## Finding the share of Zr replaced by Hf that gives BaZrO3 (cubic perovskite) the required volume per atom

Target: a volume per atom of 14.49 Å³ for BaZrO3 (cubic perovskite), within 0.02 Å³. Setting varied: share of Zr replaced by Hf. Method: PBEsol in VASP. Only the settings 0, 25, 50 and 75 % can be used here, so any value in between has to be judged from these runs.

Starting at 75 %, we obtain 14.44 Å³.

Starting from an extreme setting, the first result was too low. Settings on that side are exhausted by definition, so we move inward to 50 %. The result there is 14.53 Å³. This search finds no acceptable setting. The results for the adjacent settings 50 % and 75 % lie on either side of 14.49 Å³, and both fall outside the tolerance. 50 % is closer, with 14.53 Å³. By linear interpolation, the target corresponds to roughly 61 %.